## Crystals that contain magnesium screened by band gap

Out of 9 crystals that contain magnesium, one with a band gap of 0.834 eV is sought, within 0.060 eV. Each candidate is calculated in turn with vdW-DF-C09 in SIESTA.

The formation energy of each candidate is known from earlier calculations:

```
candidate          formation energy (eV/atom)
Y2Mg3Cd5 (Amm2)                       −0.0764
MgTiS3 (P4mm)                         −1.2333
MgZn2SeS2 (P3m1)                      −0.9811
MgAl2SiO6 (P-6m2)                     −2.7040
Mg10GaBi (C2)                         −0.0487
MgZn2CdO4 (Pm)                        −1.8483
Mg2Zn4Te3S3 (Cm)                      −0.7604
MgRh (CsCl type)                      −0.4067
MgCu2 (I4/mmm)                        −0.0229
```

For crystals that contain magnesium, earlier results show that the band gap is mostly smaller where the formation energy is higher. This helps in choosing which candidate to try. The search starts with Mg10GaBi, which gives 0.000 eV. The value lies below the target, so the next candidate needs a lower formation energy. MgZn2SeS2, with −0.9811 eV/atom, gives 1.751 eV. A straight line through the last two results puts the target at a formation energy of about −0.4928 eV/atom. Of the remaining candidates, MgRh comes nearest, with −0.4067 eV/atom, and gives 0.000 eV. A linear estimate through the last two points gives a formation energy of about −0.6803 eV/atom. The nearest candidate still untried is Mg2Zn4Te3S3, at −0.7604 eV/atom, and it gives 0.811 eV. This is the crystal the search was aiming for.